We look for the biaxial strain in the (111) plane at which Be4TeO7 (F-43m) has a mean nearest-neighbour distance of 1.640 Å (to within 0.001 Å), using PBEsol in VASP 6.6.1. Runs can be performed at -1.5, -1, -0.5 and 0 %, but not at any intermediate setting.

The first calculation, at 0 %, yields 1.655 Å. So far the value is too high. We know that stretching a crystal usually moves its atoms apart, so the search continues with −0.5 % and obtains 1.650 Å. Fitting a straight line to the last two runs gives about −1.50 %. Running at −1.5 %, the nearest setting, yields 1.640 Å. This lies within the tolerance, which completes the search.